Using PBE in VASP, we go through 17 crystals that contain selenium one at a time, looking for a density of 3.0 g/cm³ within 0.1 g/cm³. Each candidate's mean atomic mass is known in advance, and the table lists it.

| candidate | mean atomic mass (u) |
|---|---|
| SnSe2 (rutile) | 92 |
| Zr2SeS2 (P4/mmm) | 65 |
| GaGe2Se (P-3m1) | 73 |
| Sn2As2Se (I4/mmm) | 93 |
| AuSbSe3 (P4mm) | 111 |
| Ca2Se (I4/mmm) | 53 |
| MgWSe3 (cubic perovskite) | 89 |
| Sb2Se5 (I4/m) | 91 |
| BeSe5 (P6/mmm) | 67 |
| Li2Se (antifluorite) | 31 |
| SnSe2 (P4_2/nmc) | 92 |
| Be3CdSe4 (P-43m) | 57 |
| LiBiSe2 (R-3m) | 93 |
| Be2Se (antifluorite) | 32 |
| Be3TeSe2 (I4/mmm) | 52 |
| Sn3Se2 (P31m) | 103 |
| Cd3SeS2 (P6_3mc) | 80 |

Among crystals that contain selenium, a higher mean atomic mass mostly goes with a higher density, according to earlier results. That helps us pick the next candidate.

The first candidate is Sb2Se5, and its density comes out as 5.3 g/cm³. Too high, so we move to a lower mean atomic mass and try Be3TeSe2 (52 u), which gives 3.1 g/cm³. The result for Be3TeSe2 is 3.1 g/cm³, which meets the target of 3.0 g/cm³, and we stop after two runs.